Finding a given c-axis phonon-limited electron mobility at 300 K among crystals that contain sulfur

To find which of 13 crystals that contain sulfur comes within 20.0 cm²/(V s) of a c-axis phonon-limited electron mobility at 300 K of 293.2 cm²/(V s), I ran PBEsol in Quantum ESPRESSO 7.5 for one candidate at a time. For the mobility, the bands were fitted to HSE06 in VASP, and the electron–phonon couplings come from a GGA in Quantum ESPRESSO.

Previous calculations provide the effective electron mass for all candidates, as follows:

<table>
<tr><th>candidate</th><th>structure</th><th>electron mass (mₑ)</th></tr>
<tr><td>BPS4</td><td>I-4</td><td>2.045</td></tr>
<tr><td>PtS</td><td>P4_2/mmc</td><td>1.106</td></tr>
<tr><td>MgS</td><td>wurtzite</td><td>0.256</td></tr>
<tr><td>Mg2TeS</td><td>P-4m2</td><td>0.245</td></tr>
<tr><td>MgCdS2</td><td>R3m</td><td>0.184</td></tr>
<tr><td>CdS</td><td>wurtzite</td><td>0.116</td></tr>
<tr><td>SiS2</td><td>I-42d</td><td>0.495</td></tr>
<tr><td>Cd2TeS</td><td>P-4m2</td><td>0.059</td></tr>
<tr><td>RbYS2</td><td>R-3m</td><td>0.530</td></tr>
<tr><td>YInSeS</td><td>R3m</td><td>0.540</td></tr>
<tr><td>NaBiS2</td><td>R-3m</td><td>0.234</td></tr>
<tr><td>MgCdS2</td><td>P3m1</td><td>0.189</td></tr>
<tr><td>BeCdSeS</td><td>R3m</td><td>0.178</td></tr>
</table>

For crystals that contain sulfur, earlier results show a lower c-axis phonon-limited electron mobility at 300 K mostly in those with a larger effective electron mass. The search follows this. The search begins with NaBiS2, whose c-axis phonon-limited electron mobility at 300 K is 22.7 cm²/(V s). Too low. I moved to a smaller effective electron mass with Cd2TeS (0.059 mₑ), which gives 673.6 cm²/(V s). A straight line through the last two results puts the target at an effective electron mass of about 0.161 mₑ. Of those left, BeCdSeS comes nearest (0.178 mₑ), and it gives 472.4 cm²/(V s). The result is above the target, so I took MgCdS2 (P3m1), with a larger effective electron mass of 0.189 mₑ. It gives 224.1 cm²/(V s). That is too low, so the next candidate has a smaller effective electron mass: MgCdS2 (R3m), at 0.184 mₑ. It gives 260.7 cm²/(V s). No crystal was found. Given the results so far and the rule that set the order of the search, the window for the effective electron mass is 0.178 mₑ to 0.184 mₑ. None of the remaining candidates lies in that window. The closest result: MgCdS2 (R3m), with 260.7 cm²/(V s).